Matching a wanted mean nearest-neighbour distance within crystals of space group Amm2

The 11 crystals of space group Amm2 are searched for a mean nearest-neighbour distance of 2.526 Å, within 0.010 Å, by calculating one candidate at a time with PBEsol in VASP. Each candidate's mean atomic mass is known beforehand and listed below.

| candidate | mean atomic mass (u) |
|---|---|
| ZrTiSeS3 | 52.37 |
| Ba2Fe4P3Br3 | 69.22 |
| TiMoSi3Ge | 50.12 |
| Zr2NiPt | 109.06 |
| La2PdSi6 | 61.42 |
| CdHg3TeSeS2 | 123.11 |
| Sr2Au2BiP | 134.86 |
| Zr2Ru3MoSi3 | 73.98 |
| MgCo3O4 | 33.14 |
| La2PdPtSi4 | 86.46 |
| Hf3Ti3Al2Au | 103.33 |

Earlier results for crystals of space group Amm2 show that a higher mean atomic mass mostly goes with a larger mean nearest-neighbour distance. This guides the choice among the candidates.

1. The first candidate is Ba2Fe4P3Br3, with a mean nearest-neighbour distance of 2.463 Å.
2. Too low, hence a higher mean atomic mass. Zr2Ru3MoSi3, at 73.98 u, gives 2.517 Å.

With the result inside the tolerance of the target, this crystal is the one sought. The search took two runs.